# Finding the biaxial strain in the (001) plane that gives CdGeH2O4 (Pm) a set mean nearest-neighbour distance

Using MACE-MPA-0 in MACE, we searched for the biaxial strain in the (001) plane giving a mean nearest-neighbour distance of 1.421 Å for CdGeH2O4 (Pm), to within 0.001 Å. The search was limited to the settings for which runs were possible, namely -1, -0.5, 0, +0.5 and +1 %.

The search began at 0 %, with a result of 1.415 Å. +1 % came next and gave 1.421 Å. It was chosen because the value had been too low and stretching a crystal usually moves its atoms apart. This met the target of 1.421 Å within the tolerance after two runs in total.